The question is at which pressure the lattice parameter c of SrAl2Si2 (P-3m1) reaches 7.06 Å, within 0.01 Å. I answered it with PET-OMAD-S calculations in UPET 0.3.1. Runs are possible only at 0, 1.5, 3 and 6 GPa.

The first run, at 0 GPa, gives 7.34 Å. The value so far is too high. Since pressure usually shortens the lattice parameters, the next run was 1.5 GPa, which gave 7.26 Å. A linear estimate through the last two runs gives about 5.2 GPa. 6 GPa is the nearest setting there, with 7.06 Å. The result is within the tolerance. The search is finished after three runs.